**Searching crystals that contain antimony for a target effective electron mass**

The search covers 11 crystals that contain antimony. The goal is an effective electron mass of 0.05 mₑ, within 0.01 mₑ. One by one, candidates get a GLLB-SC calculation in GPAW. The atom positions and cell shapes come from an earlier relaxation with r2SCAN. Earlier calculations supply one number per candidate: its minimum direct gap. The table gives these numbers.

\begin{tabular}{lr}
\hline
candidate & minimum direct gap (eV) \\
\hline
Li3Sb (Fm-3m) & 3.367 \\
Rb3Sb (P6\_3/mmc) & 1.997 \\
SrSbH (R3m) & 2.228 \\
Li3Sb (P6\_3/mmc) & 2.673 \\
B6Sb (R-3m) & 3.241 \\
Pb2SbBr (P3m1) & 0.971 \\
Ga8Sb2As3P3 (Pm) & 0.462 \\
GaAlSb2 (R3m) & 0.645 \\
Sr2YSbO6 (Fm-3m) & 6.925 \\
Sr2AlSbO6 (Fm-3m) & 4.886 \\
Na3SbS4 (I-43m) & 3.728 \\
\hline
\end{tabular}

Among crystals that contain antimony, a larger minimum direct gap mostly goes with a larger effective electron mass, according to earlier results. The search uses this to pick the next candidate. We start with SrSbH. The result is 0.38 mₑ. Too high. Ga8Sb2As3P3 has a smaller minimum direct gap, namely 0.462 eV, so it comes next. It gives 0.06 mₑ. That is close enough to 0.05 mₑ. The search among the crystals ends here.